Of 11 crystals that contain rhenium, I want the one whose formation energy is -0.2960 eV/atom, within 0.0200 eV/atom. Calculations with PBE+D3(BJ) in VASP are done for one candidate at a time.

The following table shows the volume per atom of the candidates, as obtained in earlier calculations.

| candidate | structure | volume per atom (Å³) |
|---|---|---|
| Re2Se3S | P3m1 | 18.39 |
| ReSeS | Imm2 | 18.59 |
| TiRe2WTe8 | Pm | 24.12 |
| ReWSeS3 | Cm | 17.71 |
| ReMoS4 | R3m | 17.06 |
| ReTeS | P6_3mc | 19.84 |
| TiReSe4 | P2_1/m | 20.27 |
| ReSnSe2S2 | P3m1 | 20.89 |
| ReW3Se4S4 | R3m | 18.22 |
| TiReS4 | P-6m2 | 17.62 |
| ReSnSe4 | P-3m1 | 22.23 |

Among crystals that contain rhenium, the volume per atom and the formation energy have mostly risen together in earlier results: where the volume per atom is larger, the formation energy is usually higher. The search uses this as a guide.

1. TiReS4 is calculated first and gives -0.8451 eV/atom.
2. The result is below the target. I turn to a crystal with a larger volume per atom, ReSnSe4 (22.23 Å³), which gives -0.0573 eV/atom.
3. A straight line through the last two results puts the target at a volume per atom of about 20.83 Å³. Of those left, ReSnSe2S2 comes nearest (20.89 Å³). It gives -0.1469 eV/atom.
4. The last two results, on a straight line, call for a volume per atom near 18.66 Å³. ReSeS comes closest with 18.59 Å³ and gives -0.2875 eV/atom.

So this is the crystal that fits the target of -0.2960 eV/atom. The search ends after four runs.